Finding the biaxial strain in the (0001) plane that gives MgZnCd2S4 (P3m1) a chosen volume per atom

We want to find the biaxial strain in the (0001) plane at which MgZnCd2S4 (P3m1) has a volume per atom of 22.91 Å³, with a tolerance of 0.02 Å³. To do this, we run PET-OMAD-S calculations in UPET 0.3.1 at several settings. Keep in mind that the search is limited to the settings 0, +0.5, +1 and +1.5 %, because runs can only be carried out at these.

A first run at 0 % returns 22.76 Å³. The result so far is too low. Since stretching a crystal usually gives it more volume, the next setting should lie on the side that corrects this, so we ran +0.5 %, which gave 22.90 Å³. This result meets the target within the tolerance, so we stopped the search at this point.